We seek, among 8 crystals that contain selenium, a crystal whose band gap is 1.550 eV to within 0.050 eV. Each candidate is calculated in turn using HSE06+D3(BJ)-ATM in the unnamed plane-wave code. The geometries used here come from an earlier relaxation with PBE. The mean atomic mass is already known for each candidate:

| candidate | structure | mean atomic mass (u) |
|---|---|---|
| HfPtSe2S2 | Imm2 | 99.27 |
| ZnSe | P6_3mc | 72.18 |
| Zn2SeS | P3m1 | 60.45 |
| Zn3CdSe2S2 | P3m1 | 66.33 |
| Zr3TiSe8 | Amm2 | 79.44 |
| GaCuSeS | Cc | 61.08 |
| ZnCdTeSe | R3m | 96.09 |
| InCuSe2 | I-42d | 84.08 |

The choice is guided by a trend seen in earlier results for crystals that contain selenium: a higher mean atomic mass mostly comes with a smaller band gap. For InCuSe2, the first candidate, the calculation gives 0.619 eV. The result is below target, so a lower mean atomic mass is called for. GaCuSeS has 61.08 u and comes out at 1.529 eV. This crystal is the one sought, and the search ends.